Out of 8 crystals that contain cadmium, we want the one with a density of states near the Fermi level of 0.32 states/eV per atom, give or take 0.01 states/eV per atom. Each candidate gets its own MS2 run in GPAW 26.7.0. Structures first, then these numbers. The structures were relaxed with PBE.

For each candidate we already know the mean atomic mass. Here it is:

```
candidate           mean atomic mass (u)
CdAu3 (Cu3Au type)                175.83
Cd2SnSeS2 (P3m1)                   81.10
CdSnN2 (R3m)                       64.78
CdPbS2 (P4/mmm)                    95.93
Cd2TeO (P3m1)                      92.10
CdSnSeS (P4/mmm)                   85.54
Cd2Sn2TeS3 (Pmmm)                  85.75
CdTe (NiAs type)                  120.00
```

Earlier results on crystals that contain cadmium tell us something. Mean atomic masses and densities of states near the Fermi level mostly rise together there. A higher mean atomic mass points to a higher density of states near the Fermi level. That guides the search. We start with Cd2TeO. Its density of states near the Fermi level comes out at 0.25 states/eV per atom. The value is too low, so we move to a higher mean atomic mass. We take CdTe (120.00 u) and get 0.19 states/eV per atom. The result for CdTe moved away from the target. That goes against the rule of thumb. So the mean atomic mass isn't all that counts. We keep going. Since the value falls short of the target, the next candidate should have a higher mean atomic mass. The choice falls on CdAu3 (175.83 u), which gives 0.32 states/eV per atom. That is within the tolerance of the target. So we have found it, after three runs.